# Setting the mean nearest-neighbour distance of SiGeN2O (P2_1) through the thickness of a film with (100) faces

Which thickness of a film with (100) faces brings the mean nearest-neighbour distance of SiGeN2O (P2_1) to 1.6881 Å? We accept anything within 0.0020 Å. To find out, we run SevenNet-0+D3(BJ) in SevenNet. Nothing between the listed points is computed. The available settings are 4.8, 9.7, 14.5 and 19.3 Å.

Start with 14.5 Å. The value comes out at 1.6921 Å. Too high. With only one point, the direction is unclear. A second run at 9.7 Å gives 1.6876 Å. That is close enough to the target. The search took two runs.